Finding the pressure that gives AlB2N3 (C2/m) a target lattice parameter a

Goal of this workflow: a lattice parameter a of 13.51 Å (within 0.02 Å) for AlB2N3 (C2/m), reached by adjusting the pressure. Each run is a rev-vdW-DF2 calculation in VASP. You can choose from 0, 0.5, 1 and 1.5 GPa. Other settings cannot be run.

The first run, at 0 GPa, gives 13.68 Å.
Running 0.5 GPa next gives 13.51 Å. This setting was chosen because the value was too high and pressure usually shortens the lattice parameters.
The result falls within the tolerance, which completes the search.